Using PBEsol in VASP 6.6.1, I searched for the pressure that gives CaMgC2O6 (R-3) a transverse speed of sound of 4.119 km/s, within 0.006 km/s. I could only run the calculations at 0, 4, 8 and 12 GPa.

At 0 GPa, the first result is 3.990 km/s. The first run uses the setting at one end of the range and gives a value that is too low. Only settings on one side remain, so 8 GPa comes next. It gives 4.083 km/s. A linear estimate gives about 11.1 GPa. The nearest setting to that is 12 GPa, where the result is 4.118 km/s. This falls within the tolerance, so I ended the search.